Finding the strain along [110] under uniaxial stress that gives Zn6SeS5 (P-4m2) a chosen minimum direct gap

The aim is to find the strain along [110] under uniaxial stress at which Zn6SeS5 (P-4m2) has a minimum direct gap of 2.53 eV, to within 0.01 eV. Each trial setting is calculated with r2SCAN using the unnamed code. All calculations start from structures previously relaxed with PBEsol. Runs are available at 0, +1.5, +3 and +4.5 % and at no other settings.

A first calculation at +3 % returns 2.46 eV.

This is too low. With a single run we cannot tell which direction to move, so a second run is made at +1.5 %. It gives 2.50 eV.

Fitting a straight line through the last two runs, we expect the target near +0.4 %. The closest setting available is 0 %, and there the result is 2.53 eV.

With this result inside the tolerance, we stop after three runs.